### Screening crystals that contain zinc for a target elastic constant C13

Among 12 crystals that contain zinc, the task is to find a crystal whose elastic constant C13 is 45.77 GPa to within 2.00 GPa. The elastic constant C13 is calculated with WC, in SIESTA 5.4.2, candidate by candidate.

The table sets out the formation energy of every candidate, as known from earlier calculations.

```
candidate	formation energy (eV/atom)
ZnAlSbSe (R3m)	-0.3347
Zn3TeS2 (I-4m2)	-0.5901
ZnAlPSe (R3m)	-0.5904
ZnSnS2 (R-3m)	-0.6246
ZnPbS2 (R-3m)	-0.6646
ZnCu2SiS4 (I-4)	-0.6634
ZnSiTe3 (R3c)	0.0244
ZnPbTeSe (P3m1)	-0.2832
Mg3ZnO4 (R-3m)	-2.6339
ZnHgS2 (P6_3mc)	-0.5270
MgZn2Se3 (I-4m2)	-0.8176
ZnSnTeSe (P3m1)	-0.2160
```

Earlier results for crystals that contain zinc show that those with a higher formation energy mostly have a lower elastic constant C13, which guides the choice. First comes ZnPbS2. Its elastic constant C13 is 65.54 GPa. Above target. Next is ZnSiTe3, whose formation energy is higher, at 0.0244 eV/atom. It returns 44.83 GPa. The result is close enough to the target, and the search among crystals stops here.